**Crystals that contain silver: a search by minimum direct gap**

We look for a crystal with a minimum direct gap of 0.89 eV, allowing 0.08 eV. There are 17 candidates, all crystals that contain silver. The calculations use PBEsol in GPAW 26.7.0, one candidate at a time. Before these calculations, the structures were relaxed with PBE. For every candidate, the mean atomic mass is already available:

```
candidate,structure,mean atomic mass (u)
YAgO2,P6_3/mmc,57
TiAg2WO6,R3,54
Ag6MoSiO8,R3,56
Sr2GaAgO4,P4/mmm,52
Ag2CO3,P-1,46
BaAg2Se2,I4/mmm,102
BaAg2S2,P-3m1,83
K2Na3Ag3Se4,Cm,66
KZrAgS3,Cmcm,56
Ag3BrCl2,Immm,79
Na3Ag2Cl5,C2/m,46
AlAgSeS,Cc,61
AgAu3S2,C2/m,127
LiTaNbAgO6,R3,48
LiNb2AgO6,R3,40
CrAg6SiO8,R3,53
TaNbAg2O6,R-3,59
```

Earlier results for crystals that contain silver help here. In these, the minimum direct gap is mostly smaller when the mean atomic mass is higher.

The first candidate is BaAg2S2. Its minimum direct gap comes out as 0.72 eV. That is too low. So a crystal with a lower mean atomic mass is next: K2Na3Ag3Se4, with 66 u. It gives 0.90 eV. So this is the crystal we wanted. It meets 0.89 eV.